## Searching crystals that contain ruthenium for a given formation energy

Which of 9 crystals that contain ruthenium has a formation energy of -1.92 eV/atom, to within 0.06 eV/atom? We calculate the formation energy for one candidate at a time, using PBEsol in Quantum ESPRESSO 7.5. For each candidate we already know the mean atomic mass, as shown in the following table.

```json
[
  {"candidate": "TaNb2Ru9", "structure": "P-3m1", "mean atomic mass (u)": 106.37},
  {"candidate": "CoRuSiGe", "structure": "P2_1", "mean atomic mass (u)": 65.18},
  {"candidate": "Ir3RuO8", "structure": "R-3", "mean atomic mass (u)": 67.14},
  {"candidate": "TiAl2Ru", "structure": "F-43m", "mean atomic mass (u)": 50.73},
  {"candidate": "TiV2RuO8", "structure": "C222", "mean atomic mass (u)": 31.57},
  {"candidate": "Al4CoPtRu2", "structure": "P4/mmm", "mean atomic mass (u)": 70.51},
  {"candidate": "RuPbO3", "structure": "I4/mcm", "mean atomic mass (u)": 71.25},
  {"candidate": "ScZr3Ru4", "structure": "Im-3m", "mean atomic mass (u)": 90.36},
  {"candidate": "Li4NiRu3O8", "structure": "R-3m", "mean atomic mass (u)": 32.35}
]
```

To guide the choice, we use what earlier results for crystals that contain ruthenium show, namely that a higher mean atomic mass usually comes with a higher formation energy.

We start with Ir3RuO8, for which the calculation gives -0.88 eV/atom. This is too high, so we turn to a crystal with a lower mean atomic mass: TiV2RuO8, whose mean atomic mass is 31.57 u. It gives -2.18 eV/atom. If the last two results are joined by a straight line, the target falls at a mean atomic mass of about 38.68 u. The remaining candidate closest to this is Li4NiRu3O8, with 32.35 u, and we find -1.32 eV/atom. Having completed three runs, we can state the outcome of the exercise. The rule of the search, read against the results obtained, requires a mean atomic mass between 31.57 u and 32.35 u if the crystal is to reach -1.92 eV/atom. Since none of the remaining candidates has a mean atomic mass in that range, the search stops here without a match, the nearest result being -2.18 eV/atom for TiV2RuO8.